A target density of 5.7 g/cm³, with a tolerance of 0.1 g/cm³, is set for GaInN2 (P3m1). The required share of Ga replaced by Al is located by calculations with PBE in VASP. Calculations can be carried out at 0, 33.3, 66.7 and 100 % and at no other settings.

A first run is made at 100 % and gives 5.3 g/cm³. 33.3 % was chosen next and gave 6.0 g/cm³. It was selected because the first run, made at an extreme setting, gave a value that was too low, which leaves only the settings on one side. A linear estimate from the last two runs places the target at about 62 %. The run is made at 66.7 %, the nearest available setting, and gives 5.7 g/cm³. This is within the tolerance, and the search ends after three runs.

All runs described above are listed below in the order in which they were made.

| share replaced (%) | density (g/cm³) |
|---|---|
| 100 | 5.3 |
| 33.3 | 6.0 |
| 66.7 | 5.7 |